Target volume per atom in crystals of space group Pm that contain sulfur

We search 12 crystals of space group Pm that contain sulfur for a volume per atom of 18.94 Å³, within 0.40 Å³. One candidate is calculated at a time, with PBE in VASP.

For all candidates, the mean atomic mass is known in advance:

```
candidate      mean atomic mass (u)
Ta3NbS10                      68.31
MgZnSeS                       50.18
GeSnSeS                       75.59
Zn3PbTeSe2S                   90.12
Zn4Hg4Te4Se3S                115.20
Cd8Te3Se3S2                   98.94
BeCd2HgS4                     70.33
Cd3HgSe3S                    100.85
Mn2Cu4SiGeS8                  45.08
Zn3CdSe2S2                    66.33
Ta3S2O2                       91.28
CdSnPbS3                      89.08
```

Among crystals of space group Pm that contain sulfur, a higher mean atomic mass mostly goes with a larger volume per atom. Earlier results show this, and the search uses it. First we calculate MgZnSeS. The volume per atom is 23.39 Å³. Above the target, so we move to a lower mean atomic mass. Mn2Cu4SiGeS8 has 45.08 u and gives 19.04 Å³. This crystal is the match. The search took two runs.